At which biaxial strain in the (11-20) plane does the mean nearest-neighbour distance of ZnSnN2 (R3m) reach 2.0752 Å, within 0.0007 Å? This is answered with PBE calculations in VASP 6.6.1. The calculations are limited to 0, +0.75, +1.5 and +2.25 %, and no other settings are possible.

We start at 0 % and obtain 2.0649 Å. So far the result is too low. From physics we know that stretching a crystal usually moves its atoms apart. Following that, the next run is at +0.75 %, which gives 2.0711 Å. A straight line through the last two runs reaches the target at about +1.25 %. The nearest available setting is +1.5 %, which gives 2.0755 Å. That is close enough to the target 2.0752 Å, and the search ends after three runs.